## Looking through crystals that contain tellurium for the right minimum direct gap

Which of these 10 crystals that contain tellurium has a minimum direct gap of 0.856 eV, within 0.030 eV? I calculated the minimum direct gap one candidate at a time with r2SCAN+D4 in VASP. Structures: relaxed earlier with PBE+D3(BJ), then used as they were. Known mean atomic mass for all candidates:

| candidate | mean atomic mass (u) |
|---|---|
| GaInTe2 (R3m) | 110 |
| CuTe2Cl (P2_1/c) | 89 |
| Bi3SbTe6 (Cm) | 151 |
| Bi2Sb2Te3Se3 (Cm) | 128 |
| Bi2Te2S (R-3m) | 141 |
| CuTe2I (P2_1/c) | 111 |
| BiSbTe3 (Cm) | 143 |
| BiSb3Te3Se3 (R3m) | 119 |
| Al4TeSeS2 (P3m1) | 47 |
| CuTe2Br (P2_1/c) | 100 |

Among crystals that contain tellurium, a higher mean atomic mass has mostly gone with a smaller minimum direct gap in earlier results, so the search uses that as a guide.

First candidate: BiSb3Te3Se3. Its minimum direct gap comes out at 0.187 eV. Too low. Going to a lower mean atomic mass, I picked CuTe2Br (100 u), which gives 0.847 eV. That is the one. Finished after two runs.